This example asks at which share of Te replaced by Se the bulk modulus of ZnCd3Te3S (Amm2) equals 47.7 GPa, to within 0.5 GPa. We answer it by calculations in VASP with PBEsol. Calculations are available only at the following settings: 0, 33.3, 66.7 and 100 %.

Our starting point is 66.7 %, which gives 50.8 GPa. The result is too high, but one run says nothing about the direction. A second run at 100 % gives 56.0 GPa.

From a straight line through the two most recent results, the target lies at about 47 %. So the next run is at 33.3 %, the nearest available setting. It gives 47.8 GPa. The search therefore ends after three runs, since the result is within the tolerance.